At which strain along [001] under uniaxial stress does the band gap of GaInAsP (Pmm2) reach 0.35 eV, within 0.01 eV? Calculations with LDA in GPAW should answer this. Calculations can be done at -3.6, -2.4, -1.2 and 0 % and at no other setting.

A first run at 0 % comes out at 0.31 eV. Too low on the first run, at the edge of the range. Only one direction is left to search. With −2.4 %, the result is 0.39 eV.

The last two runs, joined by a straight line, point to about −1.2 %. So the next run is at −1.2 %, the nearest setting available, and it gives 0.35 eV. This meets the target, and we stop.